Search among crystals of three elements for a given band gap

Which of the 12 crystals of three elements has a band gap of 2.39 eV, within 0.10 eV, is found by calculating candidates in turn with LDA in Quantum ESPRESSO. Before these calculations, the structures were relaxed with r2SCAN+D3(BJ). The table below gives the known mean atomic mass of each candidate.

```
candidate  structure  mean atomic mass (u)
Zr2HfS6        P-31m                 61.48
TaW3S8         P-6m2                 82.41
Ti2CS2        I4/mmm                 34.37
AlBN2           Pmm2                 16.45
TiSeS          P-3m1                 52.97
Bi4Te3O3         R3m                126.67
B4PN3           R-3m                 14.53
ScHO2           R-3m                 19.49
Nb4Se3S5        P3m1                 64.07
AuO2F6           P-1                 38.11
GaInO3        Cmc2_1                 46.51
ZrSn3S8        P-3m1                 58.65
```

Within crystals of three elements, earlier results show that candidates with a higher mean atomic mass mostly have a smaller band gap. The next candidate is chosen accordingly.

We start with TiSeS. The result is 0.00 eV.

The last result is too low, so the next candidate has a lower mean atomic mass: B4PN3, with 14.53 u. It gives 2.34 eV.

This is the crystal that was looked for. The search took two runs.